To find where the ionisation energy of AgCl (rock salt) equals 6.120 eV within 0.030 eV, we vary the thickness of a film with (001) faces and calculate each setting with PBEsol in SIESTA. We compute this quantity only at 5.4, 10.9, 16.3 and 21.8 Å.

The first run, at 10.9 Å, gives 5.655 eV.

The value falls short of the target. Since one run does not reveal the direction, we calculate a second point at 21.8 Å and obtain 5.455 eV.

Going to the other side, to 5.4 Å, gives 6.121 eV, as the previous step moved the wrong way.

The result meets the tolerance, and no further runs are needed.